Screening crystals of space group P3m1 for a target minimum optical phonon frequency

Problem: find a crystal among 12 crystals of space group P3m1 with a minimum optical phonon frequency of 75 cm⁻¹, within 3 cm⁻¹. Method: calculate the minimum optical phonon frequency with PET-OMat-S in UPET, candidate by candidate.

The table below lists the bulk modulus of every candidate, taken from earlier calculations.

```
candidate	bulk modulus (GPa)
Al6As5P	69.6
VGaSiC	105.4
Zr2Fe8WMo	107.9
Ta2Mo3CN4	342.1
CuAgRu	162.2
GaInP2	65.5
CoCuSnBi	81.2
Ga3InN4	146.8
Sn2PbC3	106.0
GaAlN2	179.6
Cd7HgSe8	44.4
Mg3Hg3SeS5	50.6
```

Among crystals of space group P3m1, a higher bulk modulus mostly goes with a higher minimum optical phonon frequency, according to earlier results. We use this to choose the next candidate. For the first candidate, Al6As5P, the calculation gives 47 cm⁻¹. Since the value is too low, we choose Zr2Fe8WMo, whose bulk modulus is higher, at 107.9 GPa. Its result is 59 cm⁻¹. A straight line through the last two results puts the target at a bulk modulus of about 159.0 GPa. Among the remaining candidates, CuAgRu comes nearest, with 162.2 GPa, and gives 75 cm⁻¹. This crystal meets the target of 75 cm⁻¹ within the tolerance, so it is the one we wanted.